Finding a target entropy at 298 K among crystals with the half-Heusler structure

The task is to find, among 8 crystals with the half-Heusler structure, a crystal whose entropy at 298 K is 39.29 J/(K·mol of atoms) within 0.50 J/(K·mol of atoms). I run r2SCAN in VASP for one candidate after another. Earlier calculations give the volume per atom for each candidate, as listed here.

```
candidate  volume per atom (Å³)
PtRhSi                     14.8
CoPtSi                     13.6
InNiSn                     19.6
PtIrSi                     15.0
NiSiGe                     14.2
InNiBi                     21.7
InNiSb                     20.1
PdPtSi                     15.4
```

I choose the candidates using a trend from earlier results: among crystals with the half-Heusler structure, the entropy at 298 K is mostly higher where the volume per atom is larger.

I start with NiSiGe. The calculation gives 27.12 J/(K·mol of atoms). Too low. The next candidate should have a larger volume per atom, so I pick InNiSb (20.1 Å³), which gives 39.45 J/(K·mol of atoms). That fits 39.29 J/(K·mol of atoms) within the tolerance, and the search ends after two runs.